**Search over share of Si replaced by P for a chosen lattice parameter a of Si2Sn (Cm)**

The question is which share of Si replaced by P brings the lattice parameter a of Si2Sn (Cm) to 13.451 Å, within 0.010 Å. Each run uses r2SCAN in VASP. Available settings for runs: 0, 4.17, 6.25 and 12.5 %, and none in between.

At 4.17 %, the result is 13.616 Å. That is too high, and one run does not show which way to go. A second run at 6.25 % gives 13.591 Å. Right direction, too short a step. The next run, at 12.5 %, gives 13.454 Å. This is within tolerance of the target, 13.451 Å, and the search ends after three runs.